At what biaxial strain in the (0001) plane does GaInN2 (P3m1) reach a minimum optical phonon frequency of 109 cm⁻¹, within 1 cm⁻¹? I addressed this with a series of PBEsol calculations in VASP. Calculations can be carried out only at the following settings: -2, -1, 0, +1 and +2 %.

The first run, at 0 %, gave 104 cm⁻¹. With the result below the target and no direction yet known, I tried +2 % next, which gave 109 cm⁻¹. This is close enough to 109 cm⁻¹ to fall within the tolerance, so no further runs were needed.